## Share of Nb replaced by Ta needed for a given density in LiNbO3 (R3c)

Target: a density of 7.5 g/cm³ ± 0.1 g/cm³ for LiNbO3 (R3c). Setting varied: share of Nb replaced by Ta. Method: PBEsol, run in VASP. Runs are possible only at the following settings: 0, 25, 50, 75 and 100 %.

The first run, at 0 %, gives 4.7 g/cm³. An extreme setting was tried first, and its value is too low. The search therefore moves to the remaining side, starting with 50 %, which yields 6.1 g/cm³. The last step went the right way but not far enough. The next run, at 75 %, gives 6.8 g/cm³. A straight line through the last two runs reaches the target at about 100 %. The nearest available setting is 100 %, which gives 7.4 g/cm³. This matches the target of 7.5 g/cm³ within the tolerance, so the search ends after four runs.